# Finding the biaxial strain in the (001) plane that gives Co2Pd3Si10 (I4/mmm) the strain normal to the plane we want

For Co2Pd3Si10 (I4/mmm), we look for the biaxial strain in the (001) plane that brings the strain normal to the plane to -2.402 %, within 0.200 %. Each run uses PBEsol in the unnamed code. We can only run calculations at -1.6, -0.8, +0.8 and +1.6 %, so those are the settings we have to work with.

We begin with +0.8 %, which gives -1.181 %.
Right now we are too high. Here the physics helps: a crystal that is stretched in a plane usually gets thinner across it. That points us to +1.6 %, which gives -2.313 %.
We are within the tolerance now, so we can stop. In total it takes two runs.